The target was an electron affinity of 3.01 eV, within 0.06 eV, among 8 films that contain zirconium. Calculations used PBE0@PBE in GPAW, one candidate at a time. The geometries came from an earlier relaxation with PBEsol. The band gap of each candidate was known from earlier calculations and is listed below.

```
candidate,crystal structure,film,band gap (eV)
ZrO2(100),P2_1/c,5.1 Å,5.90
ZrSiO4(100),I4_1/amd,9.9 Å,7.08
ZrHfO4(010),Pc,5.2 Å,6.54
ZrGeSeO3(001),–,"10 Å, Se at the surface",2.00
ZrSiC2(11-20),P6_3mc,8.2 Å,2.33
Zr3Se2O4(100),–,"8 Å, Se at the surface",3.77
Zr3S2O4(100),–,"8 Å, S at the surface",3.23
Zr4HfO10(101),I4/m,8.5 Å,6.52
```

For films that contain zirconium, earlier results indicated that the electron affinity was mostly smaller when the band gap was larger. Candidates were picked on that basis.

Candidate 1, Zr4HfO10(101), gave an electron affinity of 1.40 eV.

Since the value fell short of the target, Zr3S2O4(100) was chosen for its smaller band gap of 3.23 eV. Its result was 4.31 eV.

Since the value exceeded the target, ZrO2(100) was chosen for its larger band gap of 5.90 eV. Its result was 2.99 eV.

This crystal met the target, so the search stopped here.